### ZnCl2 (single layer): finding the biaxial strain in its plane that gives a chosen ionisation energy

At what biaxial strain in its plane does the ionisation energy of ZnCl2 (single layer) reach 7.97 eV, within 0.01 eV? Calculations with PBE in VASP 6.6.1 answer this question. Only the settings -2, -1, 0, +1 and +2 % can be computed.

The search starts at 0 %, where the value is 7.87 eV. The value falls short of the target. To learn the direction, we try +2 %, which gives 7.97 eV. This value is close enough to the target of 7.97 eV. No further run is needed.